# ZrTaSiC (R3m): Fermi velocity as controlled by pressure

The question addressed here is what pressure gives ZrTaSiC (R3m) a Fermi velocity of 4.28 ×10⁵ m/s, to within 0.01 ×10⁵ m/s. Each step is a calculation with PBE, carried out in CP2K. The available settings are limited to 0, 4, 8 and 16 GPa.

A first calculation at 0 GPa returns 4.14 ×10⁵ m/s. An undershoot at the very first run, which used the outermost setting, leaves a single direction open. Moving one step in that direction, to 8 GPa, gives 4.27 ×10⁵ m/s. That lies close enough to 4.28 ×10⁵ m/s, and the search stops after two runs.